Finding a crystal with the wanted mean nearest-neighbour distance among crystals of three elements

Among 15 crystals of three elements, we want one whose mean nearest-neighbour distance comes to 2.7015 Å, within 0.0400 Å. Calculations run one candidate at a time with PBEsol in VASP. For every candidate, the mean atomic mass is known in advance. Here they are:

```
candidate                  mean atomic mass (u)
Ag6HgCl8 (Fm-3m)                           75.4
TcWO6 (P4/mmm)                             47.1
ScNbAs2 (P-6m2)                            71.9
CeGaO3 (cubic perovskite)                  51.6
YAlSe3 (Imma)                              70.6
CrReO6 (P4mm)                              41.8
Sr2SnS4 (Ama2)                             60.3
TaVRe (Imma)                              139.4
Mg3CdO4 (Pm-3m)                            31.2
TiSnO4 (F-43m)                             38.4
CoNiMo (P3m1)                              71.2
AuTe2I (Pmma)                             144.8
TiMoSi2 (Imm2)                             50.0
HfTiSe4 (Pc)                               90.4
Ta3CoS6 (P6_322)                           79.4
```

Past results for crystals of three elements point the way: a higher mean atomic mass has mostly come with a larger mean nearest-neighbour distance, and the choice follows from that. The search begins with Sr2SnS4. Its mean nearest-neighbour distance is 2.5412 Å. That is too low, so a crystal with a higher mean atomic mass is next: Ag6HgCl8, whose mean atomic mass is 75.4 u. It gives 2.6987 Å. This is the crystal we were looking for, so the search stops here.